### Finding the biaxial strain in its plane that gives Si2AsP (single layer) a chosen mean nearest-neighbour distance

What biaxial strain in its plane brings the mean nearest-neighbour distance of Si2AsP (single layer) to 2.3273 Å? We accept anything within 0.0010 Å and find it with PBE calculations in VASP. The settings we can run are 0, +1, +2 and +4 %, and those are the only ones available to us.

Starting at 0 %, we get 2.3134 Å.

The result is too low. It helps to recall that stretching a crystal usually moves its atoms apart. Following that, we try +2 %, which gives 2.3272 Å.

That is within the tolerance of the target, so the search ends here.